This section searches 9 crystals that contain germanium for a minimum direct gap of 1.0 eV, with a tolerance of 0.2 eV. The calculations use HISS+SOC in the unnamed plane-wave code and proceed candidate by candidate. Before these calculations, the structures were relaxed with r2SCAN. We know the mean atomic mass of all candidates beforehand. It is given in the table.

| candidate | structure | mean atomic mass (u) |
|---|---|---|
| ZnCu2GeSe4 | I-4 | 72.62 |
| Mg2Ge2Sb3P | C2 | 73.77 |
| Ag2HgGeSe4 | I-42m | 100.61 |
| Si3Ge4Sn | R3m | 61.69 |
| Cu2HgGeTeSeS2 | Cm | 83.88 |
| ZnGeP2 | I-42d | 49.99 |
| Zn2Ge2Sb3P | C2 | 84.03 |
| ZrGeO4 | Pmn2_1 | 37.98 |
| HfGeO4 | Pmn2_1 | 52.52 |

Among crystals that contain germanium, a higher mean atomic mass has in earlier results mostly gone together with a smaller minimum direct gap. The search draws on this tendency. We begin with Ag2HgGeSe4, which gives 0.7 eV. This is too low, so a crystal with a lower mean atomic mass comes next. It is Zn2Ge2Sb3P, with a mean atomic mass of 84.03 u, and it gives 1.0 eV. The tolerance is satisfied. The search ends with this crystal.